This entry searches 12 crystals that contain aluminium for a maximum zone-centre phonon frequency without LO shift of 2509 cm⁻¹, allowing a deviation of 20 cm⁻¹. Each candidate is calculated separately with PBE in Quantum ESPRESSO 7.5. Listed below is the mean nearest-neighbour distance of each candidate, as found in earlier calculations.

```
candidate,structure,mean nearest-neighbour distance (Å)
AlCu,CsCl type,2.587
Al5GaN6,P31m,1.908
Al4PN3,P-43m,2.005
Al2AsP,Pm,2.414
AlGa2P3,Imm2,2.382
AlCl3,R-3c,2.362
AlHO2,Pmn2_1,1.370
Al3BAs2P2,Pmm2,2.300
ScAlInN3,P-3m1,2.196
AlGaInN3,Imm2,2.088
LiAlC,P6_3/mmc,2.196
GaAlAs2,P3m1,2.483
```

Within crystals that contain aluminium, earlier calculations show that a lower maximum zone-centre phonon frequency without LO shift mostly accompanies a larger mean nearest-neighbour distance. Candidates are chosen with this in mind.

The first candidate is GaAlAs2, for which the maximum zone-centre phonon frequency without LO shift comes out as 345 cm⁻¹. A smaller mean nearest-neighbour distance is called for, as the last value was too low. For AlHO2, with a mean nearest-neighbour distance of 1.370 Å, the calculation gives 2508 cm⁻¹. This crystal therefore meets the requirement, and the search ends.